# The volume per atom of Zn3Sb2 (Pn-3m) as a function of the pressure

Which pressure brings the volume per atom of Zn3Sb2 (Pn-3m) to 26.0 Å³, within 0.1 Å³, was established by successive SevenNet-0 calculations with SevenNet 0.13.0. Calculations are available only at 0, 1.5, 3 and 4.5 GPa, so the search is confined to these settings.

A first run at 3 GPa produces 24.5 Å³.

It is known that pressure lowers the volume per atom. As the result so far was too low, the search continued with 0 GPa, yielding 26.0 Å³. This is close enough to the target of 26.0 Å³, and the search ended after two runs.